Task: find the biaxial strain in the (100) plane at which MnFe2PdB2 (Cmm2) has a density of 8.410 g/cm³, give or take 0.010 g/cm³. Each run uses PBEsol in VASP. Runs are only possible at 0, +1, +2 and +3 %.

Run one, at +1 %, returns 8.504 g/cm³.

The current value is too high. It is known that stretching a crystal usually lowers its density. This points towards +3 %, which gives 8.327 g/cm³.

A straight line through the last two runs reaches the target at about +2.1 %. The nearest setting available is +2 %. It gives 8.415 g/cm³.

This meets the target of 8.410 g/cm³. We stop here.

Here are all the runs from this section, listed in the order they were made.

| strain (%) | density (g/cm³) |
|---|---|
| 1 | 8.504 |
| 3 | 8.327 |
| 2 | 8.415 |